Using MACE-MPA-0 in MACE, we search for the strain along [001] under uniaxial stress that brings the volume per atom of La3GdPt4Bi4 (P-43m) to 27.55 Å³, accepting any result within 0.01 Å³. The available settings are -0.75, 0, +0.75 and +1.5 %, and any answer must come from this list.

Our first calculation was done at 0 %. It gives 27.39 Å³. Our current value was too low. Physics helps here: stretching a crystal usually gives it more volume. That fixes the side of the next setting, +0.75 %, and the run there gave 27.47 Å³. Taking a straight line through the last two runs, we expect the target near +1.50 %. The run at +1.5 %, the nearest setting available, gives 27.56 Å³. That result falls inside the tolerance, and the search ends after three runs.